The objective was a mean nearest-neighbour distance of 2.5288 Å (tolerance 0.0010 Å) for Al3Co (P4/mmm), adjusted through the biaxial strain in the (001) plane. Runs were done in the unnamed code with r2SCAN. No runs could be made outside the settings 0, +0.8, +1.6 and +2.4 %.

The search started at 0 %, which gave 2.5196 Å. Because stretching a crystal usually moves its atoms apart, and because the value so far was too low, the search continued with +0.8 %. This run gave 2.5291 Å. This was within the tolerance, and the search ended after two runs.